Searching crystals of space group Amm2 for a given band gap

Which of 13 crystals of space group Amm2 has a band gap of 3.582 eV, within 0.100 eV? To answer this, the candidates are calculated one at a time with HSEsol in VASP 6.6.1. Before these calculations, the structures were relaxed with PBEsol. The candidates and their known values of mean atomic mass are shown below.

| candidate | mean atomic mass (u) |
|---|---|
| BaZr2PbO6 | 62 |
| Sr2ZrPbO6 | 57 |
| Ga4As3P | 67 |
| Sr2ZrSnO6 | 48 |
| SrTaPbBiO6 | 78 |
| HfTiPb2O6 | 74 |
| SrZr2PbO6 | 57 |
| Sr2TiSnO6 | 44 |
| BaTiO3 | 47 |
| PbTiO3 | 61 |
| TiSnPb2O6 | 68 |
| TaPb2BiO6 | 90 |
| In2Ag2Te3Se | 113 |

Among crystals of space group Amm2, the mean atomic mass and the band gap mostly move in opposite directions. So a higher mean atomic mass points to a smaller band gap. This guides the next choice. The first calculation is for TiSnPb2O6. Its band gap is 3.397 eV. The value is too low. So the search moves to a lower mean atomic mass. The next candidate is Ga4As3P (67 u), which gives 1.622 eV. Against the rule of thumb, Ga4As3P moved the result away from the target. So the mean atomic mass is only a rough guide. The search goes on. We are below the target, so we move to a lower mean atomic mass and take Sr2TiSnO6 (44 u). The result is 3.905 eV. A straight line through the last two results puts the target at a mean atomic mass of about 47 u. Of the candidates left, BaTiO3 comes nearest, at 47 u. It gives 3.515 eV. That matches the target. No further crystal needs to be checked.